Goal: a band gap of 4.51 eV for CdS (zinc blende), within 0.02 eV, by varying the volume per atom. All runs use BHLYP in VASP. The available settings are 23.815, 24.312, 24.808 and 26.296 Å³. Runs at other settings are not possible.

A first run at 24.312 Å³ yields 4.77 eV.

This is too high, and one run does not show which way to go, so a second run is made at 23.815 Å³. It gives 4.84 eV.

From a straight line through the last two results, the target lies near 26.16 Å³. At 26.296 Å³, the closest available setting, the result is 4.52 eV.

With this result inside the tolerance, the search for 4.51 eV is complete.